Selecting among crystals of three elements by band gap

Target: a band gap of 1.24 eV, within 0.10 eV, among 10 crystals of three elements. Each candidate is calculated with LDA in FLEUR MaX-R8.1, one after the other. Before these calculations, all structures had been relaxed with PBEsol. For all candidates, the mean atomic mass is known beforehand:

| candidate | mean atomic mass (u) |
|---|---|
| Hg2TeSe (R-3m) | 152 |
| ScFeS3 (cubic perovskite) | 39 |
| AlCuIr (half-Heusler) | 94 |
| YAlO3 (R-3c) | 33 |
| ZrCoP (half-Heusler) | 60 |
| GaInO3 (R32) | 47 |
| Si3SnO8 (Cmmm) | 28 |
| GaAlP2 (Pmn2_1) | 40 |
| Cd4Se3S (Pm-3m) | 90 |
| YAl2Ge2 (P-3m1) | 58 |

Earlier results for crystals of three elements show that those with a higher mean atomic mass mostly have a smaller band gap. The search uses this to choose the next candidate.

Calculation of AlCuIr comes first and gives 0.00 eV. The result lies below the target. Next is ZrCoP, whose mean atomic mass of 60 u is lower, and the calculation gives 1.30 eV. ZrCoP meets the target of 1.24 eV with 1.30 eV, after two runs.